The biaxial strain in the (001) plane at which the minimum direct gap of TaAlO4 (C2/c) reaches 3.36 eV, within 0.01 eV, is determined from calculations with rev-vdW-DF2 in VASP 6.6.1. All calculations were performed on structures previously relaxed with PBEsol. Only the settings 0, +0.75, +1.5 and +2.25 % could be sampled in the runs.

A first run at +2.25 % gives 3.44 eV.

With the first run placed at the extreme setting and its value too high, all remaining candidates lay on one side. Of these, +0.75 % was calculated next and yielded 3.36 eV.

Since the deviation from 3.36 eV is within the tolerance, this setting was accepted and the search was terminated after two runs.